Using LAMMPS with EAM, the surface energy is calculated for one of 14 films that contain copper after another, until one comes within 0.050 J/m² of 1.739 J/m².

Earlier calculations already give the mean nearest-neighbour distance for every candidate, as listed here.

| candidate | crystal structure | film | mean nearest-neighbour distance (Å) |
|---|---|---|---|
| CoCu(100) | C2/m | 8.1 Å | 2.4919 |
| Al2CuAg2(010) | Immm | 3.9 Å | 2.7233 |
| AlCu(11-20) | R-3m | 5.5 Å | 2.5570 |
| Ni2Cu5(100) | C2/m | 12.4 Å | 2.5146 |
| CuAg(110) | P4/nmm | 5.9 Å | 2.5576 |
| AlCuAg(11-20) | P3m1 | 4.2 Å | 2.6099 |
| Cu3AgPt(11-20) | R3m | 8.2 Å | 2.5377 |
| NiCu2(100) | C2/m | 11.4 Å | 2.5059 |
| CuAu3(311) | Cu3Au type | 6.0 Å | 2.6310 |
| Al7Cu(110) | Pmmm | 6.8 Å | 2.7541 |
| Ti2AlCu(110) | Pmmm | 7.0 Å | 2.7593 |
| Al4Cu3(100) | C2/m | 4.3 Å | 2.5218 |
| Al2Cu(100) | I4/mcm | 12.1 Å | 2.5115 |
| Cu5Au(001) | P2/m | 12.8 Å | 2.5537 |

As a guide, earlier results show that films that contain copper with a larger mean nearest-neighbour distance mostly have a lower surface energy. The first candidate is CuAg(110), and its surface energy comes out as 1.192 J/m². Too low. Moving to a smaller mean nearest-neighbour distance, the next choice is CoCu(100) (2.4919 Å), which yields 1.708 J/m². That is close enough to 1.739 J/m², which makes this the crystal the search was after.